# Picking a crystal from crystals that contain aluminium to match a set band gap

Here I look among 13 crystals that contain aluminium for one with a band gap of 1.2 eV within 0.1 eV, calculating each candidate in turn with PBEsol in VASP.

Earlier calculations give the mean nearest-neighbour distance of each candidate, as listed below.

| candidate | structure | mean nearest-neighbour distance (Å) |
|---|---|---|
| TaAlO4 | I4_1md | 1.908 |
| Al4NiAu | Cccm | 2.547 |
| Sc4Al3InN8 | P2/m | 2.136 |
| AlIn3SbN3 | R3m | 2.106 |
| CeAlSn | I4_1md | 2.821 |
| TiAlCu6 | Pmm2 | 2.523 |
| LiAlPF | P6_3mc | 2.077 |
| GaAl3N4 | P-43m | 1.902 |
| AlGaIn3As3P2 | Cm | 2.468 |
| EuAl2 | cubic Laves | 2.972 |
| AlInAsN3 | P2_1 | 1.911 |
| Al3GaSb3As | R3m | 2.560 |
| AlGaIn4As6 | P3m1 | 2.546 |

Among crystals that contain aluminium, a larger mean nearest-neighbour distance has mostly gone with a smaller band gap in earlier results, and this guides my choice.

I begin with TaAlO4 and get a band gap of 2.6 eV. To bring the value down I need a larger mean nearest-neighbour distance, so I calculate AlGaIn3As3P2 (2.468 Å) and find 0.4 eV. The straight line through the last two results crosses the target at a mean nearest-neighbour distance of about 2.264 Å. I therefore calculate Sc4Al3InN8 (2.136 Å), which gives 0.7 eV. Too low. I move to a smaller mean nearest-neighbour distance and choose AlInAsN3 (1.911 Å), which gives 1.2 eV. This crystal meets the requirement, and the search ends.